Finding the pressure that gives Al2SbP (R3m) a chosen maximum zone-centre phonon frequency without LO shift

For Al2SbP (R3m), the aim is a maximum zone-centre phonon frequency without LO shift of 466 cm⁻¹, within 4 cm⁻¹. The pressure is varied, and each setting is calculated with SevenNet-l3i5+D3(BJ) in SevenNet. Runs can be carried out at 0, 2, 4 and 8 GPa, and at no other setting.

A first run at 0 GPa gives 395 cm⁻¹. The opening run, at an outermost setting, returned a value below the target. All remaining candidates lie on one side of it. The search continues with 2 GPa, which gives 416 cm⁻¹.

A linear estimate based on the two most recent runs gives about 6.8 GPa. The nearest setting available is 8 GPa, and the result there is 467 cm⁻¹. The target of 466 cm⁻¹ is thus met within the tolerance. The search ends after three runs.